**The effective electron mass across crystals that contain bromine and the search for a chosen value**

The aim is to identify, among 12 crystals that contain bromine, one with an effective electron mass of 0.44 mₑ within 0.01 mₑ, and to this end the candidates are calculated one at a time with PBEsol in the unnamed code. As a starting point, the table below collects the minimum direct gap of each candidate, as obtained in earlier calculations.

```
candidate	structure	minimum direct gap (eV)
Cs2Pb2IBr2Cl3	Pmm2	1.524
LiCuIBr	P3m1	1.724
Cs2Ag4IBrCl4	Pm	2.084
Cs2TiBr3Cl3	R3m	1.726
Cs2Cd2Br3Cl3	Pmm2	1.026
K2Na3Br5	I4/mmm	3.993
Ag2SeBr6	Fm-3m	0.807
RbSr2AsBr2	P-6m2	0.515
K4BrCl3	R-3m	4.546
RbPbI2Br	P4/mmm	1.181
In4I2BrCl	Cm	0.924
Li5BrCl4	I4/mmm	5.887
```

Among crystals that contain bromine, a larger minimum direct gap has mostly gone together with a larger effective electron mass in earlier results, which provides a guide for the search.

1. The first candidate is RbSr2AsBr2, and its effective electron mass is calculated to be 0.21 mₑ.
2. Because the value is below the target, RbPbI2Br is tried next, since its minimum direct gap of 1.181 eV is larger. It returns 0.15 mₑ.
3. Contrary to what the rule of thumb suggests, the value for RbPbI2Br lies further from the target, and the minimum direct gap clearly does not account for everything. The search proceeds nonetheless. With the value too low, the next choice is Cs2Ag4IBrCl4, which has a larger minimum direct gap of 2.084 eV and gives 0.45 mₑ.

This crystal thus meets the target of 0.44 mₑ, which concludes the search.